## Tuning the mean nearest-neighbour distance of GaSe (single layer) through the biaxial strain in its plane

To find the biaxial strain in its plane at which GaSe (single layer) attains a mean nearest-neighbour distance of 2.4616 Å, within 0.0007 Å, we performed a series of r2SCAN calculations with VASP 6.6.1. Since runs are possible only at 0, +0.75, +1.5 and +2.25 %, the answer is restricted to these values.

The first calculation, at +2.25 %, gives 2.4662 Å. It is known that stretching a crystal usually moves its atoms apart. As the current result was too high, this pointed to +1.5 % as the next setting, and the run there gave 2.4614 Å. This value lies within the tolerance, so the search was complete after two runs. An interpolation between the calculated points places the exact value of 2.4616 Å at approximately +1.531 %.